Target: a transverse strain of 0.77 % for Co2SiO4 (spinel), with a tolerance of 0.07 %. We vary the strain along [001] under uniaxial stress and calculate each case with MACE-MPA-0 in MACE 0.3.16. Any run has to use one of -2, -1, +1 and +2 %. Settings in between are not available.

The first run, at −1 %, gives 0.37 %. The current value is too low, and a crystal that is stretched in one direction usually shrinks across it. So the next run uses −2 %. The result is 0.74 %. That is within the tolerance, so the search stops here.